A target formation energy among crystals of space group Cmmm that contain sulfur

We look among 10 crystals of space group Cmmm that contain sulfur for one whose formation energy is −1.0472 eV/atom, to within 0.0300 eV/atom. Each candidate is calculated separately with MACE-MPA-0 in MACE.

Known volumes per atom of the candidates, from earlier calculations:

```
candidate,volume per atom (Å³)
TaAsS4,21.519
NbSnS4,22.479
InSbS2O2,18.525
VSnS4,20.701
TaSnS4,22.787
GeSnS4,22.220
TiTaS4,19.977
TiSO,14.687
Mg5ZnS6,17.564
KLiTa2S6,21.779
```

The choice is guided by earlier results for crystals of space group Cmmm that contain sulfur, in which a larger volume per atom mostly meant a higher formation energy.

Starting with NbSnS4, we get a formation energy of −0.5232 eV/atom.

Since that is too high, we pick a crystal with a smaller volume per atom, namely TiTaS4 at 19.977 Å³. It gives −1.0495 eV/atom.

That settles it. This crystal is the one looked for.